The target is a strain normal to the plane of -1.498 % for CoNi2PtSi4 (Pm), with an accepted deviation of 0.300 %. The required biaxial strain in the (010) plane is found from a series of PBE calculations in VASP. Only the settings -2, -1, +1 and +2 % are available for runs.

Starting at +2 %, the first result is -2.852 %. So far the result is too low. It is known that a crystal that is stretched in a plane usually gets thinner across it. The search is therefore moved to +1 %, and -1.381 % is obtained. With this result inside the tolerance, the search is complete after two runs.